**Finding the biaxial strain in the (001) plane that gives K2Te3 (Pnma) a chosen volume per atom**

The question here is at which biaxial strain in the (001) plane the volume per atom of K2Te3 (Pnma) reaches 37.105 Å³, within 0.050 Å³. We answer it with PBEsol calculations in VASP. The available settings are limited to 0, +0.75, +1.5 and +2.25 %.

We start at 0 % and get 36.498 Å³.
Our current value is too low, and stretching a crystal usually gives it more volume. The search therefore moves to +0.75 %, which gives 36.782 Å³.
A straight line through the last two runs reaches the target at about +1.60 %. The nearest setting available is +1.5 %, which gives 37.086 Å³.
This is close enough to the target, and no further runs are needed.